Finding the strain along [0001] under uniaxial stress that gives BaBiO3 (R-3) a wanted density

At which strain along [0001] under uniaxial stress does the density of BaBiO3 (R-3) reach 7.951 g/cm³, within 0.006 g/cm³? We answer this with r2SCAN calculations in VASP. Keep in mind that runs can be done at -3, -2, -1 and 0 % and nowhere in between.

We start at 0 % and get 7.878 g/cm³. The value is too low. Since stretching a crystal usually lowers its density, the next setting to try is -1 %, which gives 7.914 g/cm³. From the last two runs, a linear estimate puts the target at about -2.0 %. At -2 %, the nearest available setting, the result is 7.950 g/cm³. That is close enough to the target of 7.951 g/cm³, and we are done after three runs.